This section searches 12 crystals of space group P2_1/m for a mean nearest-neighbour distance of 2.2593 Å within 0.0300 Å, calculating one candidate after another with vdW-DF-cx in SIESTA.

Known mean atomic mass of the candidates:

<table>
<tr><th>candidate</th><th>mean atomic mass (u)</th></tr>
<tr><td>Ge2SeS</td><td>64</td></tr>
<tr><td>NiPtGe2</td><td>100</td></tr>
<tr><td>Bi4SeS5</td><td>108</td></tr>
<tr><td>NiIrGe2</td><td>99</td></tr>
<tr><td>TiS3</td><td>36</td></tr>
<tr><td>Y2O3</td><td>45</td></tr>
<tr><td>ZnSnO2</td><td>54</td></tr>
<tr><td>TaVO5</td><td>45</td></tr>
<tr><td>Sb4SeS5</td><td>73</td></tr>
<tr><td>TaNbO5</td><td>51</td></tr>
<tr><td>K2HBrO</td><td>35</td></tr>
<tr><td>ZrHfS4</td><td>66</td></tr>
</table>

Earlier results for crystals of space group P2_1/m show that those with a higher mean atomic mass mostly have a larger mean nearest-neighbour distance. This guides the choice of the next candidate.

The first candidate is Bi4SeS5, with a mean nearest-neighbour distance of 2.7513 Å. The value is above the target, which calls for a lower mean atomic mass. ZrHfS4, at 66 u, gives 2.5602 Å. Too high. Next: Y2O3, with a lower mean atomic mass (45 u). Result: 2.2523 Å. This is the crystal sought. The search is complete after three runs.